For FeCoNi2 (Pmm2), the strain along [001] under uniaxial stress is to be found at which the uniaxial stress equals -1.248 GPa to within 0.200 GPa. The question is answered by calculations with MACE-MPA-0, using MACE 0.3.16. No settings other than -1, -0.5, +0.5 and +1 % were considered in the calculations.

The value obtained in the first run, at -1 %, is -2.338 GPa. The next run used -0.5 %, which gave -1.131 GPa. This setting was chosen on the side indicated by physics, since more stretching needs more tensile stress and the preceding value was too low.

The deviation from the target is within the tolerance. The search was therefore closed. An interpolation between the runs gives about -0.548 % for exactly -1.248 GPa.